At which strain along [001] under uniaxial stress does the uniaxial stress of NbMo5N6 (C2/m) reach 8.5 GPa, within 2.0 GPa? Calculations with PET-OMat-S in UPET answer this. Values are available at -3, -1.5, +1.5 and +3 %. Other settings have no entries.

Run 1 is at -1.5 %. The result is -9.2 GPa. Because more stretching needs more tensile stress, a value that is too low calls for a move to +1.5 %. The run with +1.5 % gives 8.8 GPa. The target is met within the tolerance. The search ends after two runs.